**Solution: choosing one of the crystals of space group I-4m2 that contain sulfur by its formation energy**

I want to find, among 8 crystals of space group I-4m2 that contain sulfur, one with a formation energy of -0.876 eV/atom within 0.030 eV/atom. Each candidate is calculated separately with PBE in SIESTA 5.4.2. Earlier calculations give the mean nearest-neighbour distance of each candidate, as listed below.

| candidate | mean nearest-neighbour distance (Å) |
|---|---|
| Cd3Te2S | 2.74 |
| ZnPb2Se2S | 2.72 |
| Zn4CdS5 | 2.37 |
| ZnCd2Se2S | 2.55 |
| Mg2ZnSe2S | 2.51 |
| Cd4HgS5 | 2.58 |
| Hg3Te2S | 2.75 |
| GeSb2S4 | 2.75 |

Earlier results for crystals of space group I-4m2 that contain sulfur show that those with a larger mean nearest-neighbour distance mostly have a higher formation energy. I use this to choose the next candidate.

I begin with GeSb2S4 and get a formation energy of -0.178 eV/atom. To bring the value down I need a smaller mean nearest-neighbour distance, so I calculate Zn4CdS5 (2.37 Å) and find -0.874 eV/atom. This crystal is the answer, and I need no further candidates.